## The density of crystals of three elements and selection of a candidate with the target value

Among 16 crystals of three elements, the one with a density of 3.6 g/cm³, within 0.3 g/cm³, was sought. The density was calculated for one candidate at a time at the PW91 level with SIESTA. For each candidate, the mean atomic mass is already known and is given in the table below.

| candidate | structure | mean atomic mass (u) |
|---|---|---|
| MnNiCl4 | Cmmm | 43 |
| AuPO2 | R-3m | 65 |
| TaNbN2 | Imm2 | 75 |
| LiPd2Sb | Heusler | 85 |
| TiC2O6 | C222 | 19 |
| CrTlS2 | R3m | 80 |
| HgCdTe2 | P4/mmm | 142 |
| Mg6ZnSe7 | R-3m | 55 |
| ScGaAs2 | P3m1 | 66 |
| PdIrGe | P4/nmm | 124 |
| Sc3AlO6 | R3 | 26 |
| Nb2AlCo | F-43m | 68 |
| HfTi3Si4 | Pm | 54 |
| Co3NiSi8 | Cmmm | 38 |
| YScN2 | C2/m | 40 |
| ZrSiO4 | F-43m | 31 |

Candidates were selected with the help of earlier results for crystals of three elements, which show that a higher mean atomic mass mostly coincides with a higher density.

The calculation for YScN2, chosen as the first candidate, yielded 5.1 g/cm³. As the value was too high, TiC2O6 was taken next because of its lower mean atomic mass of 19 u. A value of 2.7 g/cm³ was obtained. Fitting a straight line to the last two results pointed to a mean atomic mass of about 27 u. Next was Sc3AlO6, with 26 u, the nearest available. Result: 3.9 g/cm³. The target is met by Sc3AlO6, with a value of 3.9 g/cm³, after three runs.